**Search for the biaxial strain in the (0001) plane that gives MgZnTe2 (P3m1) the wanted minimum direct gap**

Calculations with PBEsol (VASP 6.6.1) were used to establish which biaxial strain in the (0001) plane brings the minimum direct gap of MgZnTe2 (P3m1) to 1.31 eV, with a tolerance of 0.01 eV. Runs are restricted to -2.4, -1.2, 0, +1.2 and +2.4 %.

The search begins at -2.4 %, where the result is 1.42 eV. At the outermost setting the value already exceeded the target, which leaves settings on one side only. Of these, -1.2 % is run next, with a result of 1.40 eV. The last step went in the right direction but not far enough, so the next run is at 0 %, which gives 1.36 eV. A straight line through the last two runs reaches the target at about +1.5 %. The nearest available setting is +1.2 %, which gives 1.31 eV. With this value inside the tolerance, the search is complete.